The question was at which strain along [001] under uniaxial stress the transverse strain of MgCdSn2Se4 (Cmmm) reaches 0.288 %, within 0.050 %. We answered it with SevenNet-l3i5 calculations in SevenNet. The possible settings were -1.6, -0.8, +0.8 and +1.6 %, and runs were restricted to these.

At +0.8 %, the first calculation gave -0.265 %.

Because a crystal that is stretched in one direction usually shrinks across it and the last result was too low, the next setting followed directly: -0.8 %. Its run gave 0.265 %. It lay within the tolerance, and the search stopped there.